The task is to pick, from 8 crystals that contain indium, a crystal with a band gap of 0.686 eV within 0.010 eV. We calculate the band gap with HSE06 in PySCF 2.15.1, one candidate at a time. These calculations start from structures previously relaxed with LDA. The candidates and their known mean atomic mass are these:

```
candidate     structure  mean atomic mass (u)
In2SbAs           P-4m2                   107
InAs           wurtzite                    95
GaIn3P4           P-43m                    67
InN         zinc blende                    64
GaIn3As4          P-43m                    89
In2Cu2Se3S           C2                    78
In2SbP            P-4m2                    96
InSb        zinc blende                   118
```

For crystals that contain indium, a higher mean atomic mass mostly goes with a smaller band gap, as earlier results show. We use this to choose among the candidates.

The search opens with InAs, whose band gap is 0.399 eV. Being below the target, this points to a lower mean atomic mass, so we try In2Cu2Se3S at 78 u. It yields 0.581 eV. Following a straight line through the previous two results leads to a mean atomic mass of about 68 u, so the next candidate is GaIn3P4, at 67 u. It gives 1.697 eV. Here the search comes to an end without success. According to the guiding rule and the values computed so far, the wanted crystal should have a mean atomic mass from 67 u to 78 u, but no untried candidate lies in that range. The nearest result was that of In2Cu2Se3S, 0.581 eV.